## Among crystals that contain boron: finding a crystal with a given formation energy

The question was which of 9 crystals that contain boron had a formation energy of -0.91 eV/atom, within 0.05 eV/atom. We calculated the formation energy one candidate at a time, with PET-OMat-S in UPET. The table shows the mean nearest-neighbour distance of the candidates, as found in earlier calculations.

```
candidate              mean nearest-neighbour distance (Å)
InBC (P-6m2)                                        2.0498
W2B (Pbcn)                                          2.1543
GaBSb2 (R3m)                                        2.4032
VMnB (Fmmm)                                         2.1888
Sc3Al3Ga3In2BN12 (P3)                               1.9101
Al4GaB7N12 (P3m1)                                   1.6266
Mg2CoIr5B2 (P4/mbm)                                 2.3017
CoNiB2 (Pmn2_1)                                     1.9650
FeNi2B3 (C2/m)                                      1.9567
```

The choice followed earlier results for crystals that contain boron. In these, the formation energy was mostly higher where the mean nearest-neighbour distance was larger.

The first candidate was GaBSb2. Its formation energy came out as 0.29 eV/atom.

The result was above the target. We chose Sc3Al3Ga3In2BN12, whose mean nearest-neighbour distance was smaller at 1.9101 Å. It gave -0.88 eV/atom.

That was within the tolerance, so this crystal was the one sought. No more crystals were tried.